Finding the share of Ge replaced by Si that gives ZrFe6Ge6 (P6/mmm) the wanted formation energy

At what share of Ge replaced by Si does the formation energy of ZrFe6Ge6 (P6/mmm) come to −0.613 eV/atom (within 0.010 eV/atom)? To find out, we ran PBEsol calculations in VASP. The available settings are 0, 16.7, 50, 83.3 and 100 %, and no others can be run.

The first result, at 0 %, is −0.346 eV/atom. The first run already used the setting at one end of the range, and the result came out too high. That leaves only the settings on one side, so the next run uses 50 %, which gives −0.464 eV/atom. The step helped but did not get us there, so we push on to 100 %, which gives −0.607 eV/atom. With that, the result is inside the tolerance and no further runs are needed.